**The biaxial strain in its plane at which MoTe2 (single layer) attains a given minimum direct gap**

Which biaxial strain in its plane brings the minimum direct gap of MoTe2 (single layer) to 1.466 eV, within 0.020 eV, was established by successive LDA calculations with VASP. Calculations are available only at -2.4, -1.2, 0, +1.2 and +2.4 %, so the search is confined to these settings.

The search begins at +2.4 %, where the value is 1.031 eV. With the first run placed at one end of the range of settings and its result too low, the remaining candidates all lay on one side, and the following run, at 0 %, gave 1.237 eV. According to a linear estimate from the last two runs, the target lies near -2.7 %. At -2.4 %, the nearest setting available, the calculation yields 1.469 eV. That result falls within the tolerance, which brought the search to an end.